A search was made for the thickness of a film with (110) faces that brought the surface energy of GePb (zinc blende) to 0.485 J/m², within 0.004 J/m², using calculations with PBE in VASP. Runs were possible only at the following settings: 4.6, 9.1, 13.7 and 18.2 Å.

At 13.7 Å, the initial calculation yielded 0.493 J/m². Being too high, the result called for a second run, since one run alone did not indicate the direction. At 18.2 Å, the value was 0.503 J/m². The change had been in the wrong direction, so a run at 9.1 Å, on the other side, followed and gave 0.483 J/m². The value was within the tolerance, so the search concluded after three runs.